For Cs2PbO3 (Cmc2_1), we search for the pressure that yields a density of 6.17 g/cm³ within 0.03 g/cm³, running TPSS calculations in VASP 6.6.1. Only the settings 0, 1, 2 and 4 GPa enter the calculations, so the answer must come from among them.

A first run at 2 GPa returns 6.50 g/cm³.

The search now has a value that is too high. Because pressure raises the density, it turns to 1 GPa, and this run produces 6.35 g/cm³.

A linear estimate places the target at about −0.2 GPa. Taking the nearest available setting, 0 GPa, we obtain 6.17 g/cm³.

With this result inside the tolerance, the search concludes.

All of these runs appear in the following table, in the order in which they were carried out.

| pressure (GPa) | density (g/cm³) |
|---|---|
| 2 | 6.50 |
| 1 | 6.35 |
| 0 | 6.17 |